Searching over the biaxial strain in the (0001) plane for a target density in LuAlGa2S6 (R3)

Our question concerns LuAlGa2S6 (R3): for which biaxial strain in the (0001) plane is its density equal to 4.405 g/cm³, within a tolerance of 0.010 g/cm³? We answer it by calculation, using VASP 6.6.1 with PBEsol. It should be kept in mind that runs are possible at 0, +1.5, +3 and +4.5 % and at no other settings.

Our starting point is 0 %, which gives 4.631 g/cm³. Our result is too high, and we use what is known to decide the next step. As stretching a crystal usually lowers its density, the appropriate setting is +3 %. With it we obtain 4.478 g/cm³. Assuming a straight line through the two most recent points, we expect the target at about +4.4 %. The run at +4.5 %, the nearest available setting, gives 4.405 g/cm³. This lies within the tolerance, and we stop the search at this point.